The aim here is to find the biaxial strain in the (010) plane at which Mg2Zn3O5 (Imm2) has a volume per atom of 11.833 Å³, to within 0.010 Å³, using rigid-ion Morse in LAMMPS. The choice is restricted to the settings -1, -0.5, 0, +0.5 and +1 %, since runs are possible at these values only.

A first calculation at +1 % yields 11.959 Å³.

It is well established that stretching a crystal usually gives it more volume. With the current value too high, the sensible next choice is 0 %, and it yields 11.837 Å³.

The result falls within the tolerance, which completes the search in two runs.